Picking out a crystal of wanted Debye temperature from crystals of three elements

The goal is a Debye temperature of 341.8 K, within 20.0 K, among 15 crystals of three elements. Each candidate is calculated in turn, using PET-MAD-S 1.6 in UPET 0.3.1. The table below lists the mean atomic mass of each candidate, which is already known.

```
candidate	mean atomic mass (u)
LaZn3Si2 (P6/mmm)	65.20
Pb3SeS2 (P-3m1)	127.45
GaBP2 (Cm)	35.62
ScAlAs2 (P3m1)	55.45
MgIn2O4 (spinel)	45.42
TiTa2Si6 (C222)	64.25
SrCaPt10 (P6/mmm)	173.21
Ca3AsBr3 (Pm-3m)	62.12
KClF2 (R-3m)	28.14
Sc3In2N5 (R-3m)	43.45
TaSi2C3 (P3m1)	45.53
AlGaTe3 (C2/m)	95.90
Si5Ge8Sn3 (Pmm2)	67.35
SrZrAs2 (R-3m)	82.17
Y5InN6 (P2/m)	53.62
```

Earlier results for crystals of three elements show that those with a higher mean atomic mass mostly have a lower Debye temperature. This guides the choice of candidates.

For Pb3SeS2, the first candidate, the result is 200.8 K.

Below target, so we choose a lower mean atomic mass. SrZrAs2 (82.17 u) gives 341.2 K.

The search is therefore over: this crystal meets 341.8 K.